At which biaxial strain in the (0001) plane does the in-plane stress of SnSb2Te4 (R-3m) come to 0.8 GPa, within 0.2 GPa? The question was answered with rVV10 calculations carried out in the unnamed code. Runs are available at -2.4, -1.2, +1.2 and +2.4 % and at no other settings, which means the setting in question can only be one of these.

At -2.4 %, the first value obtained is -1.6 GPa. It is known that more stretching needs more tensile stress. With the current value too low, this pointed the search toward -1.2 %, and the run there gave -0.8 GPa. From a straight line through the last two runs, the target should be reached at about +1.2 %. The next run is therefore made at +1.2 %, the nearest setting available, and gives 0.7 GPa. The target of 0.8 GPa is reached at +1.2 %, which gives 0.7 GPa, after three runs.